Here the task is to find the pressure that brings the maximum zone-centre phonon frequency without LO shift of NaH (rock salt) to 802 cm⁻¹, with a tolerance of 20 cm⁻¹. The runs are done with PBE in Quantum ESPRESSO 7.5. My calculations are limited to the following settings: 0, 3, 6 and 12 GPa.

Starting at 0 GPa, I find 495 cm⁻¹. My first run used a setting at one end of the range, and the value came out too low. That leaves settings on one side only, so I try 6 GPa next, which gives 684 cm⁻¹.

A linear estimate based on the last two runs points to about 9.7 GPa. At 12 GPa, the nearest available setting, the result is 808 cm⁻¹. That is within the tolerance, so I stop here.